Take AlB2N3 (Cm). Which biaxial strain in the (001) plane gives it a mean nearest-neighbour distance of 1.5390 Å, to within 0.0005 Å? We'll find out by running LDA in SIESTA 5.4.2. The choices are -1, 0, +1 and +2 %. Those are the only settings we can run.

Let's begin at 0 %. We get 1.5345 Å. The last value was too low. We know stretching a crystal usually moves its atoms apart. That tells us the side to search. +1 % is next, and it gives 1.5368 Å.

A linear estimate from the last two runs says about +2.0 %. Closest available is +2 %. It gives 1.5390 Å. That is inside the tolerance. We end the search after three runs.